At what strain along [1-100] under uniaxial stress is the band gap of AlP (wurtzite) 1.692 eV, to within 0.010 eV? We find out with PBE calculations in the unnamed plane-wave code. Runs are possible only at 0, +1, +2 and +3 %.

We start at +2 % and get 1.779 eV. The value is too high. To learn which way it moves, we run at +3 % as well and obtain 1.689 eV. The result is close enough to the target of 1.692 eV. The search stops here. To reach 1.692 eV exactly, interpolation suggests a setting of about +2.97 %.